This section searches 9 films that contain silicon for one with an electron affinity of 3.8 eV. A deviation of 0.1 eV is allowed. Each candidate is calculated separately with PBE in VASP 6.6.1. The atomic positions and cells were relaxed with r2SCAN beforehand.

The next table shows one value per candidate. It is the band gap, taken from earlier calculations.

| candidate | crystal structure | film | band gap (eV) |
|---|---|---|---|
| Si2Ge3Sn(100) | I-4m2 | 4.1 Å, H-capped | 1.40 |
| ZrSiO4(110) | I4_1/amd | 9.4 Å | 4.24 |
| SiGe5(100) | I-4m2 | 8.0 Å, H-capped | 1.18 |
| SiGe(10-10) | P6_3mc | 13.6 Å, H-capped | 0.60 |
| Si5Sn(010) | Imm2 | 17.8 Å, H-capped | 0.53 |
| Si2Ge2H(0001) | – | 13 Å, H-capped, H at the surface | 0.71 |
| SiGe2(100) | C2/m | 5.9 Å, H-capped | 1.49 |
| Si2Ge2F(0001) | – | 13 Å, H-capped, F at the surface | 0.54 |
| Si2Ge2Cl(0001) | – | 13 Å, H-capped, Cl at the surface | 0.52 |

Earlier results for films that contain silicon show a trend. Those with a larger band gap mostly have a smaller electron affinity. We use this to guide the choice. I started with SiGe5(100). The calculation gives 3.2 eV. Since the value is too low, the search moves to a smaller band gap. The next candidate is SiGe(10-10), with 0.60 eV. It gives 3.7 eV. The target of 3.8 eV is met within the tolerance. The search over crystals took two runs.